Finding the strain along [110] under uniaxial stress that gives ScAlN2 (P4/mmm) a chosen volume per atom

I want to find the strain along [110] under uniaxial stress at which ScAlN2 (P4/mmm) has a volume per atom of 10.088 Å³, within 0.010 Å³. For this I use PET-MAD-S 1.6 in UPET 0.3.1. I can only run the calculation at 0, +1.2, +2.4 and +3.6 %, so I will restrict the search to these settings.

I begin at +1.2 %, which gives 10.019 Å³.

The current result is too low. I use the fact that stretching a crystal usually gives it more volume, so +3.6 % is the natural next step. It gives 10.157 Å³.

From a straight line through the two latest points I estimate about +2.4 %. So I run at +2.4 %, the nearest setting available, and find 10.087 Å³.

That is within the tolerance, so I stop here.

All the runs I went through are set out below in the order in which they were done.

```
strain (%)  volume per atom (Å³)
1.2                       10.019
3.6                       10.157
2.4                       10.087
```